The volume per atom of Hf2InC (P6_3/mmc) is to reach 17.974 Å³ within 0.020 Å³. The strain along [1-100] under uniaxial stress needed is found by calculations with PBE in the unnamed code. Only the settings -1.2, 0, +1.2 and +2.4 % are available for runs.

First run at 0 % gives 17.836 Å³.
As stretching a crystal usually gives it more volume, a value that is too low points to +2.4 %. That run gives 18.100 Å³.
The last two runs, joined by a straight line, put the target near +1.3 %. At +1.2 %, the closest setting available: 17.968 Å³.
That matches 17.974 Å³ within tolerance, and the search stops here, after three runs.

Each run above, listed in sequence:

| strain (%) | volume per atom (Å³) |
|---|---|
| 0 | 17.836 |
| 2.4 | 18.100 |
| 1.2 | 17.968 |